### Finding the biaxial strain in the (001) plane that gives AlAs (rock salt) a wanted density

Our aim is to tune the biaxial strain in the (001) plane until the density of AlAs (rock salt) equals 4.560 g/cm³ within 0.020 g/cm³, with every step computed using PBEsol in VASP. A run is possible at each of -3, -1.5, 0, +1.5 and +3 %, and these are the only settings we can use.

Starting at 0 %, we obtain 4.675 g/cm³.

The result up to this point is too high. It is known that stretching a crystal usually lowers its density, so the setting has to be shifted accordingly, and with +3 % the calculation gives 4.463 g/cm³.

If the last two results are joined by a straight line, the target falls at about +1.6 %. The closest setting on offer is +1.5 %, which gives 4.565 g/cm³.

This meets the target: at +1.5 % the result is 4.565 g/cm³, reached after three runs in all.